Picking a crystal with a given band gap from crystals of space group C2/m

We are looking for a crystal among 15 crystals of space group C2/m with a band gap of 2.0 eV, give or take 0.2 eV. Each candidate is calculated in turn with PBE+D3(BJ) in CP2K.

From previous calculations, we already know the formation energy of every candidate. They are listed below.

```json
[
  {"candidate": "InSe", "formation energy (eV/atom)": -0.47},
  {"candidate": "LiPH2O2", "formation energy (eV/atom)": -1.38},
  {"candidate": "Lu2AlGaO6", "formation energy (eV/atom)": -2.94},
  {"candidate": "LiBiI4", "formation energy (eV/atom)": -1.04},
  {"candidate": "SbBr3", "formation energy (eV/atom)": -0.86},
  {"candidate": "Bi4SbBrO4", "formation energy (eV/atom)": -0.82},
  {"candidate": "Li2ZnGeO4", "formation energy (eV/atom)": -1.82},
  {"candidate": "Sn3Se2S4", "formation energy (eV/atom)": -0.44},
  {"candidate": "BiSb3Te6", "formation energy (eV/atom)": -0.17},
  {"candidate": "In2Si2O7", "formation energy (eV/atom)": -2.25},
  {"candidate": "CsLuS2O8", "formation energy (eV/atom)": -2.08},
  {"candidate": "Sb4Te3S3", "formation energy (eV/atom)": -0.18},
  {"candidate": "Mg2SnBr6", "formation energy (eV/atom)": -1.43},
  {"candidate": "GeSn2Se6", "formation energy (eV/atom)": -0.26},
  {"candidate": "Mg3SbAs", "formation energy (eV/atom)": -0.44}
]
```

To choose among the candidates, we lean on earlier results for crystals of space group C2/m. In those, a higher formation energy mostly came with a smaller band gap. First up is CsLuS2O8, with a band gap of 5.6 eV. Too high, so the next candidate should have a higher formation energy. We take Sn3Se2S4 (-0.44 eV/atom) and get 0.6 eV. Drawing a straight line through the last two points, the target should be near a formation energy of -0.90 eV/atom. We take SbBr3 (-0.86 eV/atom), the nearest one left, and get 2.2 eV. The result falls inside the tolerance, so this crystal is the one we were after.